Determining the pressure needed for a given volume per atom of BP (zinc blende)

In this example we ask at which pressure the volume per atom of BP (zinc blende) reaches 11.13 Å³, within 0.06 Å³. We answer the question with calculations using PBE in VASP. It should be kept in mind that runs are possible at 0, 5, 10 and 20 GPa and at no other settings.

The first run, at 0 GPa, gives 11.75 Å³. The value so far is too high. We know that pressure lowers the volume per atom, so the next setting to try is 5 GPa. It gives 11.41 Å³. If we draw a straight line through the last two runs, it meets the target at roughly 9.1 GPa. We therefore take the nearest available setting, 10 GPa, and obtain 11.11 Å³. This lies within the tolerance, and we stop the search at this point.